This search covers 9 crystals of four elements. The aim is a band gap of 2.29 eV, within 0.09 eV, calculated with rev-vdW-DF2 in CP2K 2026.2, one crystal after another. Before these calculations, another method, PBE, relaxes the crystal structures.

The table below gives the mean atomic mass, known in advance, for each candidate.

\begin{tabular}{lr}
\hline
candidate & mean atomic mass (u) \\
\hline
SrZrGa4Pd4 (P4mm) & 88.3 \\
HfW3Mo2N6 (C2/m) & 83.8 \\
LaScAl2O6 (P4/mmm) & 33.4 \\
Y2AlBN4 (Cm) & 34.0 \\
Zn3Hg2PbSe6 (Cm) & 106.5 \\
Hf2Ti2CN (Pm) & 79.8 \\
AlGa2BN4 (Cm) & 29.2 \\
AlIn2BN4 (Cm) & 40.4 \\
Li2ScNbS4 (P2/m) & 35.0 \\
\hline
\end{tabular}

Among crystals of four elements, a higher mean atomic mass mostly goes with a smaller band gap, according to earlier results. The search uses this to pick candidates.

Starting candidate Y2AlBN4. Result: 1.76 eV. We need a higher value and turn to AlGa2BN4, with a lower mean atomic mass of 29.2 u. It returns 2.64 eV. From the last two results, a straight line places the target at a mean atomic mass of about 31.1 u. LaScAl2O6, with 33.4 u, lies closest and yields 1.89 eV. The search ends with no match after three runs. Judging by the results and the guiding rule, the wanted mean atomic mass lies between 29.2 u and 33.4 u, but the untried candidates offer nothing there. The best result remains 2.64 eV for AlGa2BN4.